For InNi2Sn (Heusler), the aim is a volume per atom of 15.70 Å³, within 0.02 Å³, by adjusting the biaxial strain in the (001) plane. Each run is calculated with PET-OMat-S in UPET 0.3.1. Runs could be performed at -2, -1, 0, +1 and +2 % and at no other settings.

The first run, at 0 %, gives 15.77 Å³. Since stretching a crystal usually gives it more volume and the present value is too high, -1 % is the natural next setting. It yields 15.70 Å³. This is close enough to the target, and two runs suffice.